### Finding the share of Te replaced by S that gives CdTe (zinc blende) a target lattice parameter a

The task is to find the share of Te replaced by S at which CdTe (zinc blende) has a lattice parameter a of 6.65 Å, to within 0.03 Å. The lattice parameter a is calculated with PBE in SIESTA 5.4.2. The available settings are 0, 25, 50, 75 and 100 %, and no other values can be run.

We start at 25 %. The result is 6.46 Å. The first result falls short of the target. A second point is needed to see the direction, so we calculate at 75 % and get 6.11 Å. The last step went the wrong way, so the next run is at 0 %, on the other side. It gives 6.63 Å. No more runs are needed, since this result is within the tolerance of the target.